Dependence of the volume per atom of Ba3ZrTi2O9 (Pmm2) on pressure

For Ba3ZrTi2O9 (Pmm2), the pressure is varied until the volume per atom is within 0.1 Å³ of 13.9 Å³. All runs use SevenNet-l3i5 in SevenNet. Runs exist for 0, 2.5, 5 and 10 GPa only. Other settings are not covered.

A first calculation at 0 GPa gives 14.2 Å³. 2.5 GPa is chosen next. The value so far is too high, and pressure lowers the volume per atom. The run with 2.5 GPa gives 13.9 Å³. The result matches 13.9 Å³ within the tolerance. The search ends after two runs.